The task is to identify, from 8 films that contain sodium, a crystal whose electron affinity equals 2.6 eV within 0.1 eV. I proceed candidate by candidate, calculating the electron affinity with WC in GPAW. I did not relax the structures with the method used for the properties but beforehand, with PBEsol.

I begin with the band gap of the candidates, known from earlier calculations and given in the table below.

```
candidate       crystal structure                     film  band gap (eV)
Na3PTeS3(001)                   –  14 Å, Te at the surface           1.64
Na3PSeS3(001)                   –  14 Å, Se at the surface           2.13
Na3PS4(001)                     –   14 Å, S at the surface           2.37
NaLiAl2O4(010)               C2/m                    7.1 Å           3.18
Na3PS3O(001)                    –   14 Å, O at the surface           2.40
Na3Bi(0001)              P6_3/mmc                    4.8 Å           0.24
NaBiS2(11-20)                R-3m                    4.0 Å           2.29
NaCl(110)               rock salt                   11.9 Å           4.35
```

My choice is guided by earlier results for films that contain sodium, in which those with a larger band gap mostly show a smaller electron affinity.

The first candidate is NaLiAl2O4(010), with an electron affinity of 2.1 eV. As the value is too low, I went on to Na3PS3O(001), whose band gap of 2.40 eV is smaller. The calculation gives 2.4 eV. A linear estimate from the last two results places the target near a band gap of 1.88 eV. The closest remaining candidate is Na3PTeS3(001) (1.64 eV), which gives 4.0 eV. On a linear estimate, the target corresponds to a band gap of about 2.30 eV. Among the candidates not yet tried, NaBiS2(11-20) is closest with 2.29 eV. Its result is 2.6 eV. This crystal is the one sought, and four runs were enough to find it.